The aim is to find the share of F replaced by O at which the lattice parameter a of ScHF2 (P4/mmm) reaches 4.0300 Å, within 0.0020 Å. This is determined by calculations with MACE-MPA-0 in MACE 0.3.16. Calculations are available only at 0, 6.25, 12.5 and 25 %.

The first setting tested was 6.25 %, giving 4.0397 Å.

The value exceeds the target, and with a single point the direction of change is unknown. A second calculation at 0 % gave 4.0498 Å.

From a straight line through the last two points, the target is expected at approximately 12.3 %, so the nearest available setting, 12.5 %, was used next, giving 4.0297 Å.

This lies within the tolerance, and the search was completed.